Target: energy above the bulk of 0.68 J/m², within 0.01 J/m², among 12 sheets that contain antimony. Method PET-OMAD-S+D3(BJ), program UPET 0.3.1, one candidate per run. For reference, the layer spacing of each candidate, known from previous calculations, is tabulated here.

```json
[
  {"candidate": "Sb4SeS5", "form": "3 layers", "layer spacing (Å)": 8.94},
  {"candidate": "BiSbSe3", "form": "3 layers", "layer spacing (Å)": 9.26},
  {"candidate": "BiSbTe3", "form": "2 layers", "layer spacing (Å)": 9.86},
  {"candidate": "BiSb3Te4Se2", "form": "2 layers", "layer spacing (Å)": 9.64},
  {"candidate": "Sb2TeSe2", "form": "3 layers", "layer spacing (Å)": 9.40},
  {"candidate": "BiSb3Te2Se4", "form": "2 layers", "layer spacing (Å)": 9.36},
  {"candidate": "Bi2Sb2Te2SeS3", "form": "2 layers", "layer spacing (Å)": 9.26},
  {"candidate": "Sb2TeSeS", "form": "2 layers", "layer spacing (Å)": 9.28},
  {"candidate": "BiSb5Te9", "form": "2 layers", "layer spacing (Å)": 9.79},
  {"candidate": "Bi3SbTe3Se3", "form": "2 layers", "layer spacing (Å)": 9.73},
  {"candidate": "SbAsTe2Se", "form": "3 layers", "layer spacing (Å)": 9.39},
  {"candidate": "BiSb5Te6Se3", "form": "2 layers", "layer spacing (Å)": 9.62}
]
```

In earlier results for sheets that contain antimony, the energy above the bulk is mostly higher where the layer spacing is larger. This was taken as a guide for the search among sheets that contain antimony. First run, Sb4SeS5: energy above the bulk 0.60 J/m². To raise the value, Sb2TeSeS is calculated (layer spacing 9.28 Å, larger): 0.71 J/m². Too high. Next is BiSbSe3, whose layer spacing is smaller (9.26 Å). Result: 0.68 J/m². The crystal sought is therefore this one. No further candidates were examined.